Target mean nearest-neighbour distance among crystals of space group Immm that contain ruthenium

Which of 8 crystals of space group Immm that contain ruthenium has a mean nearest-neighbour distance of 2.5177 Å, within 0.0200 Å? The mean nearest-neighbour distance is calculated with r2SCAN in VASP, one candidate at a time. Known mean atomic mass of each candidate:

```
candidate   mean atomic mass (u)
Ir3RuO8                       67
TiRu3O8                       40
RuGe3O8                       37
AlRu3                         83
NiRu2                         87
RuSi3O8                       26
Nb3RuO8                       42
Ni3Ru2Si10                    44
```

Guide: for crystals of space group Immm that contain ruthenium, earlier results show a larger mean nearest-neighbour distance mostly where the mean atomic mass is higher.

RuGe3O8 comes first and yields 1.8950 Å. The result is too low. NiRu2, with the higher mean atomic mass of 87 u, follows and gives 2.5940 Å. By a straight line through the last two results, the target lies at a mean atomic mass of about 82 u, so AlRu3 (83 u) is next: 2.5160 Å. This matches 2.5177 Å within the tolerance, so this crystal is the one looked for.